In this part we want to find which of 11 films that contain oxygen has an electron affinity of 2.094 eV, within 0.090 eV. The electron affinity is calculated for one candidate at a time with optB88-vdW in SIESTA. We did not relax the structures in this step. They had already been relaxed with r2SCAN. For each candidate, the band gap is known from previous calculations:

| candidate | crystal structure | film | band gap (eV) |
|---|---|---|---|
| Ba2MgSO6(110) | Fm-3m | 8.2 Å | 1.14 |
| TaInO4(001) | P2/c | 7.8 Å | 2.55 |
| LaZnSbO(100) | P4/nmm | 8.4 Å | 0.61 |
| Sr2TiSnO6(100) | P4/mbm | 5.7 Å | 2.70 |
| NbNiO4(001) | P2/c | 7.5 Å | 0.19 |
| TaNO(001) | C2/m | 12.8 Å | 1.71 |
| MgZnO2(010) | Pmc2_1 | 16.8 Å | 1.84 |
| YClO(100) | P4/nmm | 5.8 Å | 3.85 |
| Y2O3(0001) | P-3m1 | 17.4 Å | 4.31 |
| Al4CO4(110) | Cmc2_1 | 9.6 Å | 0.17 |
| MgHf2O5(001) | Cmcm | 5.2 Å | 3.42 |

To pick candidates, we used a trend from earlier results for films that contain oxygen. There, a larger band gap mostly comes with a smaller electron affinity.

First we calculated TaInO4(001): 4.059 eV.

This is higher than we want, so we went to YClO(100), whose band gap of 3.85 eV is larger. We get 2.224 eV.

A linear estimate based on the last two results gives a band gap of about 3.94 eV. Of the remaining crystals, Y2O3(0001) is closest at 4.31 eV, and its result is 2.114 eV.

This matches 2.094 eV within the tolerance, so the search is over.